A survey of crystals that contain copper for a prescribed Fermi velocity

Which of 9 crystals that contain copper has a Fermi velocity of 7.94 ×10⁵ m/s, to within 0.20 ×10⁵ m/s? To answer this, the Fermi velocity is calculated with LDA in PySCF for one candidate at a time. The structures used here are those obtained from a previous relaxation with PBEsol. For each candidate, the mean atomic mass is already available and is listed below.

| candidate | mean atomic mass (u) |
|---|---|
| CuRu (WC type) | 82.3 |
| AlCu (NiAs type) | 45.3 |
| CoCu (CsCl type) | 61.2 |
| AlCu (P4/mmm) | 45.3 |
| TiAlCuIr (F-43m) | 82.7 |
| CoCu (WC type) | 61.2 |
| CuIr (WC type) | 127.9 |
| CuAuPdSn (P3m1) | 121.4 |
| FeCu (P4/mmm) | 59.7 |

In earlier results for crystals that contain copper, the mean atomic mass and the Fermi velocity mostly move in opposite directions, those with a higher mean atomic mass having a lower Fermi velocity. This serves as a guide to the choice.

The search begins with CoCu (WC type), whose Fermi velocity is calculated to be 3.12 ×10⁵ m/s. Since the value falls short of the target, the next candidate should have a lower mean atomic mass. The choice falls on AlCu (NiAs type) (45.3 u), which gives 7.84 ×10⁵ m/s. Accordingly, this is the crystal that was looked for, and no further candidates need be examined.